### Search over pressure for a target maximum atomic spin moment of Mn3PtN (R-3m)

The aim was to find the pressure at which the maximum atomic spin moment of Mn3PtN (R-3m) reached 2.986 μB, within 0.020 μB. This was answered with r2SCAN calculations in VASP. The structures used here came from an earlier relaxation with PBEsol. Runs were possible only at the following settings: 0, 4, 8 and 16 GPa.

The search began at 16 GPa, which gave 2.697 μB. After the first run at an extreme setting gave a value that was too low, the search was limited to settings on one side. The result for 4 GPa was 2.973 μB. With this the target was reached within the tolerance. The search took two runs in total.